**Films with (100) faces that contain oxygen: selection by maximum atomic spin moment**

The aim is to find, among 11 films with (100) faces that contain oxygen, one with a maximum atomic spin moment of 0.765 μB within 0.050 μB. Candidates are calculated one at a time with PBE in Quantum ESPRESSO.

Values of density of states near the Fermi level from prior calculations are available for all candidates:

| candidate | crystal structure | film | DOS within 0.2 eV of the Fermi level (states/eV per atom) |
|---|---|---|---|
| TiWO4(100) | Imm2 | 6.0 Å | 0.37 |
| CrO2(100) | P4_2/mnm | 4.4 Å | 0.34 |
| V3Mn3S2O10(100) | – | 10 Å, S at the surface | 0.27 |
| VWO4(100) | Cmmm | 6.6 Å | 0.30 |
| TiRuO4(100) | Cmmm | 6.5 Å | 0.38 |
| VO2(100) | – | 9 Å, O at the surface | 0.41 |
| IrSnO4(100) | Cmmm | 13.3 Å | 0.47 |
| MoO2(100) | P4_2/mnm | 4.7 Å | 0.71 |
| NbVO4(100) | I-4m2 | 7.8 Å | 0.43 |
| TiNbO4(100) | I-4m2 | 3.9 Å | 0.43 |
| CoSbO4(100) | I-4m2 | 7.8 Å | 0.40 |

For films with (100) faces that contain oxygen, previous results indicate that the maximum atomic spin moment is mostly smaller where the density of states near the Fermi level is higher. Candidates are chosen accordingly.

The calculation for V3Mn3S2O10(100), the first candidate, gives a maximum atomic spin moment of 3.198 μB.

The result exceeds the target, so the search turns to a higher density of states near the Fermi level. With MoO2(100), whose density of states near the Fermi level is 0.71 states/eV per atom, the value is 0.766 μB.

The crystal therefore meets the requirement, and the search stops after two runs.